Using HSE06@PBE in GPAW 26.7.0, candidates from 12 single layers that contain chlorine are calculated one after another to find an ionisation energy of 9.2 eV, within 0.1 eV. The crystal structures had been relaxed with PBE+D3(BJ) before these calculations. Each candidate's band gap, known from earlier calculations, appears in the following table.

| candidate | band gap (eV) |
|---|---|
| NaNbCl6 | 3.9 |
| GaTeCl | 3.1 |
| AlCl3 | 7.0 |
| MgZnCl4 | 6.1 |
| MgCl2 | 7.4 |
| LiGaCl4 | 4.6 |
| Al2PCl | 1.2 |
| BeCl2 | 7.3 |
| CaCdCl4 | 5.5 |
| NbS2Cl2 | 2.5 |
| AlClO | 7.4 |
| CaCl2 | 7.6 |

Earlier results for single layers that contain chlorine show that those with a larger band gap mostly have a higher ionisation energy, and this guides the choice. First in line is NbS2Cl2, whose ionisation energy is 6.0 eV. The value lies below the target, so the search turns to a larger band gap and takes CaCl2, at 7.6 eV. This gives 9.2 eV. Its value matches the target of 9.2 eV within the tolerance, so the search ends here.